Calculations with PBE0+D3(BJ) in the unnamed plane-wave code are used to find the thickness of a film with (100) faces at which Y2ScInN4 (I-4m2) has a band gap of 2.759 eV, to within 0.008 eV. The crystal structures had been relaxed with PBE before these calculations. The choice is limited to 4.8, 7.2, 9.6 and 12 Å, because runs were possible only at these settings.

We start at 12 Å, which gives 2.788 eV.

With the first run at the limit of the range and its value too high, only the settings on the far side were left to try. 7.2 Å came next and gave 2.647 eV.

The runs at 7.2 Å and 12 Å enclose the target, so we continue at 9.6 Å in between. This gives 2.761 eV.

The difference from the target is within the tolerance, and the search was complete after three runs.